A crystal with a given volume per atom among crystals of three elements

Which of 10 crystals of three elements has a volume per atom of 21.0 Å³, within 0.5 Å³? The volume per atom is calculated one candidate at a time with PET-MAD-S 1.6 in UPET. The table below gives the known mean atomic mass for each candidate.

```
candidate         structure  mean atomic mass (u)
CdCuS2                 P3m1                  60.0
CdPbSe2                 R3m                 119.4
Ir3RuO8                Immm                  67.1
Sr2CaF6                Immm                  36.6
HfTiSi4                Amm2                  56.4
AgSnF6                  P-1                  42.6
ZnInAg6              P4/mmm                 103.4
ZnPtAs2                 R3m                 102.6
SnSiO4               Pmn2_1                  35.1
CsSnF3     cubic perovskite                  61.7
```

For crystals of three elements, a higher mean atomic mass mostly goes with a larger volume per atom. The choice of candidate follows this.

First candidate: HfTiSi4. Result: 15.1 Å³.

Too low. Next is CsSnF3, whose mean atomic mass is higher at 61.7 u. The result is 21.1 Å³.

This is the crystal sought. The search ends after two runs.